At which pressure does the lattice parameter b of W3MoTe6S2 (Pm) reach 3.400 Å, within 0.001 Å? We answer this with vdW-DF-cx calculations in SIESTA. The available settings are 0, 1, 2 and 4 GPa. No other settings can be run.

We start at 0 GPa. The result is 3.405 Å.

The value so far is too high. Since pressure usually shortens the lattice parameters, the next setting is 1 GPa. It gives 3.400 Å.

This is within the tolerance, so the search ends.